Which of the crystals of space group P3m1 has the wanted Fermi velocity

Calculations with PBE in FLEUR are used to search 13 crystals of space group P3m1. The target is a Fermi velocity of 3.6 ×10⁵ m/s, with a tolerance of 0.3 ×10⁵ m/s. One candidate is calculated at a time. Each structure had first been relaxed with a different method, PBEsol. The table gives the mean atomic mass of each candidate. These values are known in advance.

```
candidate  mean atomic mass (u)
InCuAuSn                    124
TaWMo                       154
TiNbSi                       56
VWCN                         65
AuPdSnBi                    158
AlCo                         43
Cu2AgAu                     108
ZrWN                         96
HfWN                        125
InAuPtSn                    156
NbAlC2                       36
NiIr2Ru                     136
B2SbN                        39
```

Earlier results suggest a rule that holds for crystals of space group P3m1. Where the mean atomic mass is higher, the Fermi velocity is mostly higher as well. We follow this rule in choosing candidates.

1. We begin with HfWN. The result is 6.4 ×10⁵ m/s.
2. Too high. We move to a lower mean atomic mass and select ZrWN, with 96 u. There the value is 6.3 ×10⁵ m/s.
3. This is too high. The next candidate should have a lower mean atomic mass. We take AlCo, with a mean atomic mass of 43 u. It gives 2.4 ×10⁵ m/s.
4. A straight line through the last two results puts the target at a mean atomic mass of about 59 u. Of the remaining candidates, TiNbSi comes nearest, at 56 u. It gives 3.8 ×10⁵ m/s.

The search is complete after four runs. This is the crystal sought.